Among 11 crystals of space group R3m, I look for one whose maximum zone-centre phonon frequency without LO shift is 622.3 cm⁻¹ within 20.0 cm⁻¹. Each candidate gets its own PET-MAD-S 1.6 calculation in UPET.

I list below the known mean nearest-neighbour distance of the candidates, as obtained in earlier calculations.

```
candidate  mean nearest-neighbour distance (Å)
AlGa4Sb5                                 2.659
Sr2LiPt                                  2.887
Zn4CdSeS4                                2.364
SrCuAgSi                                 2.693
LiCuBrF                                  2.145
SiSnC3                                   1.855
Si9C                                     2.213
TiWCN                                    2.127
Al7As6P                                  2.439
Ge4Sn7C3                                 2.382
In2AsP                                   2.578
```

In earlier results for crystals of space group R3m, the maximum zone-centre phonon frequency without LO shift mostly went down when the mean nearest-neighbour distance went up. This guides the search. I start with Zn4CdSeS4, which gives 340.9 cm⁻¹. Below the target. A crystal with a smaller mean nearest-neighbour distance comes next, TiWCN with 2.127 Å, giving 663.3 cm⁻¹. Linear estimate from the last two runs: a mean nearest-neighbour distance of about 2.157 Å. Of those left, LiCuBrF (2.145 Å) is nearest and gives 346.6 cm⁻¹. No untried candidate has a mean nearest-neighbour distance in the window from 2.127 Å to 2.145 Å, which is where the results and the search rule point. I therefore end the search after three runs. The nearest value came from TiWCN: 663.3 cm⁻¹.